The question addressed here is which biaxial strain in the (110) plane gives SiC (zinc blende) a volume per atom of 10.83 Å³, to within 0.03 Å³. Runs are carried out with SCAN in VASP. It should be borne in mind that the workflow permits runs at 0, +1, +2 and +3 % alone.

A first calculation at +1 % returns 10.47 Å³.

It is known that stretching a crystal usually gives it more volume. With the present value too low, the search therefore moves to +3 %, which returns 10.85 Å³.

That lies within tolerance of the target of 10.83 Å³, and the search stops after two runs.

By interpolation between the calculated points, the value would equal 10.83 Å³ at roughly +2.89 %.